One at a time, 10 crystals of space group P6/mmm are calculated with PBE in VASP 6.6.1 until one reaches a density of 7.59 g/cm³, within 0.10 g/cm³. For guidance, the mean atomic mass of each candidate is given here.

| candidate | mean atomic mass (u) |
|---|---|
| In3Sb2As | 110.5 |
| CaLa2Cd3 | 109.2 |
| Cd2S | 85.6 |
| Hf4Si | 148.4 |
| Ba2B5 | 47.0 |
| Na5H | 19.3 |
| AgSi2As3 | 64.8 |
| SnBi3O | 152.3 |
| Ga3IrRu | 100.5 |
| SiGeTe2S2 | 70.0 |

The choice draws on earlier results for crystals of space group P6/mmm: there, a higher mean atomic mass usually comes with a higher density.

Candidate one is Na5H, at 0.87 g/cm³. Below the target. Next is Hf4Si, whose mean atomic mass is higher at 148.4 u, giving 7.53 g/cm³. This is the crystal the search was looking for.